The task was to find the biaxial strain in the (0001) plane at which the in-plane stress of Cd2AsCl (P3m1) reached 1.79 GPa, within 0.20 GPa. This was determined with PBE calculations in GPAW 26.7.0. The available runs covered -2.4, -1.2, +1.2 and +2.4 %, and nothing in between or beyond.

At -1.2 %, the initial run yielded -0.94 GPa. It was known that more stretching needs more tensile stress. As the current value was too low, the search moved to +1.2 %, which gave 0.90 GPa. The last two runs, joined by a straight line, indicated about +2.4 %. At +2.4 %, the closest available, the result was 1.68 GPa. The result met the target of 1.79 GPa within the tolerance, so no further runs were made.

The runs described above are listed below in the order in which they were carried out.

```
strain (%)  in-plane stress (GPa)
-1.2                        -0.94
1.2                          0.90
2.4                          1.68
```